# Screening crystals that contain magnesium for a target band gap

Which of 17 crystals that contain magnesium has a band gap of 2.4 eV, within 0.3 eV? To answer this, the band gap of one candidate after another is calculated with HSE03 in VASP. Structural relaxation was carried out in advance with PBEsol, and the values were calculated for those structures. The mean atomic mass is already known for each candidate and is listed in the following table.

| candidate | mean atomic mass (u) |
|---|---|
| SrMgF4 (P4/mmm) | 31.32 |
| SrCaMg4Sb4 (C2/m) | 71.20 |
| Mg3Te2Se (P-6m2) | 67.85 |
| Sr2CaMgF8 (I4/mmm) | 32.63 |
| MgH2SeO5 (C2/c) | 20.59 |
| MgZnHgS3 (P3m1) | 64.41 |
| YbMg2Sb2 (P-3m1) | 93.04 |
| MgZnSe2 (P3m1) | 61.91 |
| Mg4CdS5 (I-4m2) | 36.99 |
| MgSnSe2 (P-6m2) | 75.24 |
| Mg2Si (antifluorite) | 25.56 |
| La4MgP4O (P-43m) | 71.98 |
| MgTiO3 (R-3) | 24.03 |
| NaMgF3 (Pnma) | 20.86 |
| MgIn4P4O (P-43m) | 62.35 |
| Mg2ZnCd3O6 (Cm) | 45.60 |
| MgSe (rock salt) | 51.64 |

Among crystals that contain magnesium, a higher mean atomic mass has mostly gone together with a smaller band gap in earlier results, and the search uses this as a guide.

1. For SrMgF4, the first candidate, the result is 7.7 eV.
2. As the result exceeds the target, we turn to a crystal with a higher mean atomic mass, namely La4MgP4O (71.98 u), which yields 0.5 eV.
3. A straight line through the last two results puts the target at a mean atomic mass of about 61.25 u. Of the crystals left, MgZnSe2 comes nearest (61.91 u), and it gives 2.6 eV.

This crystal meets the requirement, and the search is complete after three runs.